### Search among crystals of four elements for a target band gap

Which of 9 crystals of four elements has a band gap of 1.858 eV, within 0.200 eV? Candidates were calculated one at a time with optB86b-vdW+U in VASP 6.6.1. Before these calculations, the structures had been relaxed with PBE.

The table below lists the known mean atomic mass of each candidate.

| candidate | structure | mean atomic mass (u) |
|---|---|---|
| Sr2ZrMnO6 | P4/mmm | 42 |
| CsNiP3O9 | R3 | 31 |
| TaNb2VO10 | Pm | 41 |
| Sr2ZrNbO6 | P4/mmm | 46 |
| LiNiP3O9 | R3 | 22 |
| KNiP3O9 | R3 | 24 |
| Zr2HfTiO8 | Amm2 | 45 |
| Zr2HfTiO8 | P-4m2 | 45 |
| Zr2HfTiSe8 | Amm2 | 87 |

For crystals of four elements, a higher mean atomic mass had mostly gone with a smaller band gap in earlier results, and this was used to decide which candidate to try.

1. First, Zr2HfTiSe8 was calculated: 0.716 eV.
2. This was too low, so a crystal with a lower mean atomic mass came next: Sr2ZrNbO6, whose mean atomic mass was 46 u. It gave 0.000 eV.
3. Against the rule of thumb, Sr2ZrNbO6 took the result further from the target. The mean atomic mass was clearly not the only factor, and the search continued. Being too low, the result pointed to a lower mean atomic mass. KNiP3O9 (24 u) was calculated next and gave 4.482 eV.
4. From the last two results, a linear estimate placed the target near a mean atomic mass of 37 u. The candidate closest to this, TaNb2VO10 with 41 u, gave 1.781 eV.

Its result matched 1.858 eV within the tolerance, which made it the crystal looked for.